### Search of crystals of space group P-4m2 that contain carbon for a target mean nearest-neighbour distance

Which of 15 crystals of space group P-4m2 that contain carbon has a mean nearest-neighbour distance of 2.075 Å within 0.010 Å? Candidates are calculated one at a time with MACE-MPA-0 in MACE 0.3.16. Each candidate's mean atomic mass is available in advance, as listed:

| candidate | mean atomic mass (u) |
|---|---|
| SiC3 | 16.03 |
| NbSnC2 | 58.91 |
| Mn3In2Re3C2 | 97.71 |
| Mg2Co3Ni3C2 | 42.55 |
| WSiC2 | 58.99 |
| Mg2Co3Pd3C2 | 56.87 |
| V3Ga2Fe3C2 | 48.38 |
| ScZnAlC2 | 32.27 |
| TaSnC2 | 80.92 |
| Mn3SnC | 59.11 |
| Al2CO | 20.49 |
| Nb3Ga2Fe3C2 | 60.97 |
| Al2CS | 24.51 |
| Mg2Co3Pt3C2 | 83.47 |
| Sr3Zr3In2C2 | 79.02 |

Among crystals of space group P-4m2 that contain carbon, mean atomic mass and mean nearest-neighbour distance mostly rise together in earlier results: a higher mean atomic mass goes with a larger mean nearest-neighbour distance. The search uses this.

1. First run: TaSnC2, giving 2.129 Å.
2. To bring the value down, a crystal with a lower mean atomic mass is taken: Sr3Zr3In2C2, at 79.02 u. Its result is 2.594 Å.
3. The rule of thumb fails for Sr3Zr3In2C2, whose result moved away from the target. The mean atomic mass is not the sole influence. Further candidates follow. Since the value exceeds the target, Al2CO is chosen next for its lower mean atomic mass of 20.49 u. Result: 1.933 Å.
4. By a linear estimate from the last two results, the target lies at a mean atomic mass near 33.06 u. ScZnAlC2, at 32.27 u, is the closest remaining candidate and gives 2.226 Å.
5. From a straight line through the two latest results, the target corresponds to a mean atomic mass of about 26.20 u. The next candidate is Al2CS, at 24.51 u, with a result of 2.072 Å.

This crystal meets the target of 2.075 Å within tolerance. The search ends after five runs.